Locating the thickness of a film with (100) faces at which RuPb2 (rutile) attains a target surface energy

For RuPb2 (rutile), we seek the thickness of a film with (100) faces that yields a surface energy of 0.906 J/m² to within 0.008 J/m², by means of PBEsol calculations in VASP 6.6.1. No settings other than 6.7, 10.1, 13.5 and 16.8 Å were included in the calculations.

A first run is performed at 13.5 Å and gives 1.043 J/m². As the result lies above the target and the direction of change is not yet known, a second calculation is carried out at 16.8 Å. It gives 1.061 J/m². As the last step went the wrong way, a run on the other side, at 10.1 Å, is made. This yields 1.036 J/m². The direction of the last step was correct but its size too small. Continuing to 6.7 Å gives 0.910 J/m². Agreement with 0.906 J/m² is thus achieved within the tolerance, concluding the search after four runs.